## Looking through crystals of three elements for a set Debye temperature

Which of 10 crystals of three elements has a Debye temperature of 109 K, within 20 K? The Debye temperature is calculated with PBE in ABINIT, one candidate at a time.

Each candidate's mean nearest-neighbour distance is already known from past calculations. The table gathers them in one place.

| candidate | structure | mean nearest-neighbour distance (Å) |
|---|---|---|
| GaAlP2 | P-4m2 | 2.38 |
| ScPtSb | half-Heusler | 2.77 |
| NbFeSb | half-Heusler | 2.58 |
| NaLi5Sb2 | P3m1 | 2.78 |
| Al4AsP3 | P-4m2 | 2.40 |
| Li2ClF | P4/mmm | 2.32 |
| CsPbI3 | cubic perovskite | 3.47 |
| CsSrI3 | cubic perovskite | 3.50 |
| BaTiO3 | cubic perovskite | 2.18 |
| ZrCoAs | half-Heusler | 2.53 |

Past calculations on crystals of three elements point to a trend. A larger mean nearest-neighbour distance mostly comes with a lower Debye temperature. This guides the choice of candidates.

The first candidate is BaTiO3. Its Debye temperature comes out at 595 K. That is too high, so the next candidate should have a larger mean nearest-neighbour distance. The choice is CsPbI3, whose mean nearest-neighbour distance is 3.47 Å. It gives 106 K. The result for CsPbI3 is 106 K, which meets the target of 109 K. The search needed two runs.